The question is which of 10 films with (11-20) faces has a surface energy of 0.517 J/m², within 0.020 J/m². The surface energy is calculated for one candidate at a time with PBE+D3(BJ) in SIESTA. Earlier calculations provide the mean nearest-neighbour distance for all candidates. These values are collected below.

<table>
<tr><th>candidate</th><th>crystal structure</th><th>film</th><th>mean nearest-neighbour distance (Å)</th></tr>
<tr><td>SrCaF4(11-20)</td><td>R-3m</td><td>7.9 Å</td><td>2.344</td></tr>
<tr><td>HgCdTe2(11-20)</td><td>R3m</td><td>9.2 Å</td><td>2.800</td></tr>
<tr><td>CdZnS2(11-20)</td><td>R3m</td><td>8.0 Å</td><td>2.373</td></tr>
<tr><td>CdHgS2(11-20)</td><td>P3m1</td><td>4.2 Å</td><td>2.496</td></tr>
<tr><td>ZnHgSeS(11-20)</td><td>P3m1</td><td>8.3 Å</td><td>2.418</td></tr>
<tr><td>AlGaSbAs(11-20)</td><td>P3m1</td><td>8.4 Å</td><td>2.521</td></tr>
<tr><td>ZnCdO2(11-20)</td><td>R3m</td><td>10.1 Å</td><td>2.004</td></tr>
<tr><td>GaInSb2(11-20)</td><td>P3m1</td><td>8.9 Å</td><td>2.722</td></tr>
<tr><td>In2AsP(11-20)</td><td>R3m</td><td>4.3 Å</td><td>2.564</td></tr>
<tr><td>KCaCO3F(11-20)</td><td>P-6m2</td><td>10.2 Å</td><td>1.784</td></tr>
</table>

For films with (11-20) faces, previous calculations indicate that the surface energy is mostly lower where the mean nearest-neighbour distance is larger. The candidates are selected on this basis.

Starting with KCaCO3F(11-20), one obtains 0.683 J/m². Being above the target, the result points to a crystal with a larger mean nearest-neighbour distance. For SrCaF4(11-20), with 2.344 Å, the calculation gives 0.816 J/m². Contrary to expectation, the calculation for SrCaF4(11-20) moves the result away from the target. The mean nearest-neighbour distance is therefore not decisive by itself. The search is continued. Since the value is too high, the search moves to a larger mean nearest-neighbour distance and takes HgCdTe2(11-20) (2.800 Å), which yields 0.377 J/m². A straight line through the two latest results reaches the target at a mean nearest-neighbour distance near 2.655 Å. With 2.722 Å, GaInSb2(11-20) is the nearest remaining candidate and gives 0.515 J/m². This is the crystal that was looked for, and the search stops here.